The aim is to find, among 12 crystals that contain carbon, a crystal whose formation energy is −0.2028 eV/atom to within 0.0500 eV/atom. Candidates are calculated one after another using r2SCAN in GPAW. For each candidate, the volume per atom has already been calculated. These values are as follows.

| candidate | structure | volume per atom (Å³) |
|---|---|---|
| Hf2TiCN2 | P-3m1 | 11.271 |
| RuMoCN | P3m1 | 10.055 |
| Ta3NbW2C6 | P-62m | 11.111 |
| Ge3C | Imm2 | 17.035 |
| W2C | P-31m | 12.467 |
| ZrSi5C6 | P3m1 | 11.306 |
| Nb3AlC2 | P6_3/mmc | 13.415 |
| HfTaWC | P-6m2 | 15.293 |
| Ti2AlC | P6_3/mmc | 13.864 |
| MgSc2C2 | P-6m2 | 15.635 |
| Si6Ge5C | Cm | 19.135 |
| Ge3Sn2C3 | P3m1 | 16.868 |

For crystals that contain carbon, previous results indicate that the formation energy is mostly higher where the volume per atom is larger. The choice of candidates is guided accordingly.

For the first candidate, Ti2AlC, the formation energy comes out as −0.8176 eV/atom.

Being too low, the last result points to a larger volume per atom. Ge3Sn2C3, with 16.868 Å³, is calculated next and gives 0.6762 eV/atom.

From the last two results, a straight line indicates a volume per atom of roughly 15.100 Å³. HfTaWC, whose volume per atom of 15.293 Å³ is nearest among those left, gives −0.2138 eV/atom.

This candidate satisfies the target within the tolerance, which completes the search after three runs.